The question for AlGa2P3 (I-4m2) is at which biaxial strain in the (001) plane its mean nearest-neighbour distance reaches 2.3789 Å, within 0.0020 Å. We answer it with PBEsol calculations in Quantum ESPRESSO 7.5. We can run the calculation at 0, +1, +2 and +3 %, but not at settings between these values.

The search begins at +3 %, with a result of 2.3831 Å. Our current value was too high. Physics helps here: stretching a crystal usually moves its atoms apart. That fixes the side of the next setting, +1 %, and the run there gave 2.3668 Å.

With the target lying between the results at +1 % and +3 %, the next setting is +2 %, and it yields 2.3749 Å. No available setting meets the tolerance. The neighbours +2 % and +3 % bracket the target of 2.3789 Å, yet both miss it. Of the two, +2 % comes closest with 2.3749 Å, and interpolating linearly between them puts the target near +2.5 %.